# Setting the mean nearest-neighbour distance of GaP (zinc blende) by adjusting the share of P replaced by As

I search for the share of P replaced by As at which the mean nearest-neighbour distance of GaP (zinc blende) comes to 2.3541 Å, accepting a deviation of 0.0050 Å. Each run is a PBEsol calculation in VASP 6.6.1. Runs are only possible at 0, 25, 50, 75 and 100 %.

I start at 50 %, which gives 2.3874 Å. The value is above the target. To learn which direction lowers it, I run a second point at 25 % and get 2.3708 Å. The direction was right, the step too small, so I try 0 % further on, which gives 2.3537 Å. The result lies within the tolerance, and I end the search. If I interpolate between the runs, the value 2.3541 Å falls at about 0.6 %.